We sought the strain along [100] under uniaxial stress at which the minimum direct gap of ScAlO3 (Cm) reaches 5.02 eV, within 0.01 eV, using HSE06 calculations in VASP. For the geometries, we relied on an earlier relaxation with r2SCAN. Only the settings -2.4, -1.6, -0.8 and 0 % are accessible in the present set of runs.

The first run, at -0.8 %, gives 4.95 eV. A second run at -1.6 %, made because the first value was too low and the direction not yet known, yields 4.98 eV.

The linear estimate from the last two runs is about -2.67 %. Choosing the nearest setting, -2.4 %, gives 5.02 eV. No further settings were tried, as this value falls within the tolerance. The search thus required three runs.

Below, each run discussed in this section is listed in the sequence in which it was made.

| strain (%) | minimum direct gap (eV) |
|---|---|
| -0.8 | 4.95 |
| -1.6 | 4.98 |
| -2.4 | 5.02 |